The question here is which biaxial strain in its plane brings the electron affinity of BiSbS3 (single layer) to 5.212 eV, with a tolerance of 0.007 eV. The runs were done with PBEsol in GPAW 26.7.0. The set of possible settings is limited to 0, +0.8, +1.6 and +2.4 %.

We start at 0 % and obtain 5.121 eV. An extreme setting was used first, and the result was too low. The remaining candidates all lie on one side of it. Next is +0.8 %, with a result of 5.170 eV. A straight line through the last two runs reaches the target at about +1.49 %. The nearest available setting is +1.6 %, which gives 5.216 eV. The run at +1.6 % gives 5.216 eV, which meets the target of 5.212 eV. This took three runs.